So for In3Co4Au (P-6m2), we're looking for the pressure where the density comes out at 10.56 g/cm³, within 0.03 g/cm³. The runs are PBEsol, done in the unnamed code. We can't pick any setting we like. We can run at 0, 2.5, 5 and 7.5 GPa, and only there.

We start at 0 GPa. That gives 9.92 g/cm³. Right now we are too low. Here is the physics: pressure raises the density. That points to 2.5 GPa. The result is 10.17 g/cm³. Draw a straight line through the last two runs. It hits the target at about 6.4 GPa. The nearest setting we can use is 7.5 GPa. There we get 10.58 g/cm³. This one is within the tolerance. So we are finished. It took three runs.